Out of 12 films with (010) faces, one with an ionisation energy of 5.0 eV is sought, within 0.1 eV. Each candidate is calculated in turn with r2SCAN in GPAW 26.7.0.

Previous calculations provide the band gap for all candidates:

```
candidate,crystal structure,film,band gap (eV)
AlIn2Sb2As(010),Imm2,19.8 Å,0.69
Ge2SiN4(010),P2_1/m,6.0 Å,1.78
CuAgS(010),Cmcm,6.7 Å,0.75
ZnCdSe2(010),Pmc2_1,21.6 Å,1.58
CsGeBr2Cl(010),Cm,12.0 Å,2.97
BaCSNCl(010),P2_1/m,9.3 Å,4.50
GaAlAs2(010),Cm,8.0 Å,1.94
CsCN(010),Amm2,11.5 Å,4.92
HfSnO4(010),Pnc2,9.8 Å,2.97
Cd3Se2S(010),Cmc2_1,7.4 Å,1.80
Y2O3(010),Pccn,6.1 Å,3.21
Al5GaSb6(010),Cm,19.8 Å,0.95
```

Previous results for films with (010) faces suggest a link: a larger band gap mostly comes with a higher ionisation energy. The choice of candidates follows this.

First comes AlIn2Sb2As(010), with an ionisation energy of 4.8 eV. That is too low, so the next candidate has a larger band gap: Al5GaSb6(010), with 0.95 eV. It gives 5.0 eV. This crystal is the one that was looked for, and the search ends after two runs.